# The band gap of crystals that contain potassium and the search for a match

Among 9 crystals that contain potassium, we seek one whose band gap is 3.93 eV, within 0.30 eV. Calculations with GLLB-SC in GPAW check the candidates one at a time. These calculations start from structures that were already relaxed with r2SCAN.

We already know the mean atomic mass of all candidates. Here it is.

| candidate | structure | mean atomic mass (u) |
|---|---|---|
| K3Sb | P6_3/mmc | 59.76 |
| K2TeBr6 | Fm-3m | 76.14 |
| K3BiCl6 | Fm-3m | 53.90 |
| KCdF3 | cubic perovskite | 41.70 |
| KCl | rock salt | 37.27 |
| Cs2KScI6 | Fm-3m | 111.13 |
| K2HfF6 | Fm-3m | 41.19 |
| KInS2 | R-3m | 54.51 |
| K2GeF6 | Fm-3m | 29.42 |

The choice follows a trend seen in earlier results for crystals that contain potassium. In these crystals, the band gap mostly falls as the mean atomic mass rises. A higher mean atomic mass usually means a smaller band gap.

The search begins with K2TeBr6. The calculation gives 3.06 eV.

To bring the value up, we need a lower mean atomic mass. K3Sb has 59.76 u and gives 2.39 eV.

The result for K3Sb moved away from the target, against the rule of thumb. So the mean atomic mass is not all that counts. The search goes on. To bring the value up, we need a lower mean atomic mass. K3BiCl6 has 53.90 u and gives 6.39 eV.

A linear estimate puts the ideal mean atomic mass at about 57.50 u. Among those left, KInS2 is nearest with 54.51 u. It gives 3.82 eV.

This crystal is the one that was sought, and the search stops.